### Worked example: the biaxial strain in the (0001) plane at which Al3Ga3AsP5 (P3m1) reaches a given band gap

The task is to find the biaxial strain in the (0001) plane at which Al3Ga3AsP5 (P3m1) has a band gap of 1.165 eV, within 0.007 eV. Each trial is a PBEsol calculation in Quantum ESPRESSO 7.5. It should be borne in mind that the computations are limited to -0.5, 0, +0.5 and +1 %.

Starting at 0 %, the result is 1.152 eV. The result falls short of the target, and one run gives no sense of direction, so the next trial is at -0.5 %. It returns 1.110 eV.

The last step went the wrong way, so the next run is on the other side, at +1 %. It gives 1.196 eV. A linear estimate from the last two runs puts the target at roughly +0.46 %. The nearest setting we can use is +0.5 %, and there the result is 1.188 eV. No available setting meets the tolerance. The target, 1.165 eV, falls between the results at the neighbouring settings 0 % and +0.5 %, and the nearer of them is 0 %, giving 1.152 eV. Interpolating linearly between the two, we would reach the target at roughly +0.18 %.